Calculations with HSE06 in VASP were used to find at which biaxial strain in its plane the electron affinity of NbSn2BiO6 (single layer) came to 2.396 eV, within 0.006 eV. The structures used here had first been relaxed with r2SCAN. The settings open to the runs were limited to 0, +0.8, +1.6 and +3.2 %.

A first run was made at 0 %, giving 2.353 eV. The value from the first run, made at the edge of the available settings, was too low. This left settings on one side only. +0.8 % came next and gave 2.370 eV. The straight line through the two latest points met the target at about +2.02 %. At +1.6 %, the nearest available setting, the result was 2.396 eV. That value was close enough to 2.396 eV, and the search stopped there, having taken three runs.